Finding a crystal with a given defect formation energy among point defects in crystals that contain titanium

The aim was to find, among 15 point defects in crystals that contain titanium, one whose defect formation energy is 3.5 eV to within 0.3 eV, calculating candidates one after another with LDA in GPAW.

The outward shift of the neighbours of every candidate is available from earlier calculations and is collected here.

```
candidate    crystal structure                                                             defect  mean outward shift of neighbours (Å)
TiNbO4                    Cmmm                                       Nb vacancy, cell of 23 atoms                                 0.121
Hf3Ti2Ga3             P6_3/mcm                                       Ti vacancy, cell of 31 atoms                                −0.034
Ti2Ge2SeS                 P4mm   Ge-on-Ti antisite (next to 4 Ge, 1 S and 4 Se), cell of 24 atoms                                 0.053
TiVSi4                    P2/c                                       Ti vacancy, cell of 23 atoms                                −0.042
BaSrTi2O6                   Cm                         Ti vacancy (site 1 of 2), cell of 29 atoms                                 0.111
Y2Ti2SiGe                 P4mm   Ti-on-Y antisite (next to 1 Ge, 4 Si and 4 Ti), cell of 24 atoms                                −0.040
Zr3TiC4                  Pm-3m                                       Ti vacancy, cell of 31 atoms                                 0.178
KLaTi2O6                P4/mmm                          O vacancy (site 3 of 3), cell of 39 atoms                                 0.219
Ti2Pt2SiGe               P-4m2               Pt vacancy (next to 4 Ge and 4 Ti), cell of 23 atoms                                −0.159
TiNbAl6                   C2/m  Ti-on-Al antisite (next to 8 Al, 3 Nb and 1 Ti), cell of 24 atoms                                −0.007
TiNbAlC                  P-3m1                                Nb-on-Ti antisite, cell of 32 atoms                                 0.015
Ti4TaNb2Al9               Pmmm                  Al-on-Ti antisite (site 2 of 4), cell of 32 atoms                                −0.009
YTi2Ga4                 I4/mmm                                       Ga vacancy, cell of 27 atoms                                −0.028
TiTaNbC3                  I4mm                                       Ti vacancy, cell of 29 atoms                                 0.062
TiAlWC                   P-3m1                                        W vacancy, cell of 31 atoms                                −0.088
```

The choice is guided by earlier results for point defects in crystals that contain titanium, in which a larger outward shift of the neighbours mostly came with a higher defect formation energy. A first calculation for the Ti vacancy in TiTaNbC3 yields a defect formation energy of 6.5 eV. The result exceeds the target, so the next choice was the Al-on-Ti antisite in Ti4TaNb2Al9, with its smaller outward shift of the neighbours of −0.009 Å. It gives 0.2 eV. A straight line through the last two results puts the target at an outward shift of the neighbours of about 0.028 Å. Of the remaining candidates, the Nb-on-Ti antisite in TiNbAlC (0.015 Å) comes nearest, and it gives 0.2 eV. Since the result is too low, we chose the Ge-on-Ti antisite in Ti2Ge2SeS, whose outward shift of the neighbours is larger at 0.053 Å, and obtained 3.7 eV. With this the target of 3.5 eV is met within the tolerance, and this crystal is the answer.